## Matching a target transverse speed of sound across crystals that contain zinc

This page follows a search among 14 crystals that contain zinc for a transverse speed of sound of 1.84 km/s, within 0.04 km/s. Each candidate gets its own Stillinger-Weber calculation in LAMMPS.

Below, each candidate comes with its known mean atomic mass.

| candidate | structure | mean atomic mass (u) |
|---|---|---|
| HgZnTe2 | P6_3mc | 130.3 |
| Zn8Se3S5 | P3m1 | 57.5 |
| ZnCd2Hg2Te5 | Imm2 | 132.9 |
| ZnCd5Se4S2 | P3m1 | 84.0 |
| ZnCdSe2 | Pmc2_1 | 83.9 |
| ZnCdTe2 | Cm | 108.2 |
| Zn5TeS4 | I-4m2 | 58.3 |
| Zn2TeSe | I-42d | 84.3 |
| Zn3Hg3Te5Se | P3m1 | 126.2 |
| ZnCd3TeSe3 | Amm2 | 95.9 |
| ZnCd4HgS6 | Cm | 75.7 |
| Zn2Cd9HgS12 | Cm | 72.0 |
| Zn6Te5Se | P3m1 | 92.4 |
| Zn4Te2SeS | Pmm2 | 78.5 |

Among crystals that contain zinc, a higher mean atomic mass mostly goes with a lower transverse speed of sound, according to earlier results. This guides which candidate we try.

1. Our first calculation, for ZnCdSe2, yields 2.31 km/s.
2. This is too high, so we move to a crystal with a higher mean atomic mass: ZnCdTe2, with 108.2 u. It gives 1.87 km/s.

The search therefore ends with this crystal as the one we are looking for.